At which share of Te replaced by Se would the density of BeTe (zinc blende) come to 5.00 g/cm³, within 0.04 g/cm³? This was determined by PBEsol calculations in GPAW. Only the settings 0, 25, 50, 75 and 100 % were available for the runs.

The first run, at 75 %, gave 4.56 g/cm³.

The value was below the target. Since one run gave no direction, a second run followed at 25 %, giving 4.98 g/cm³. This met the tolerance, and no further runs were needed. In total, two runs were made.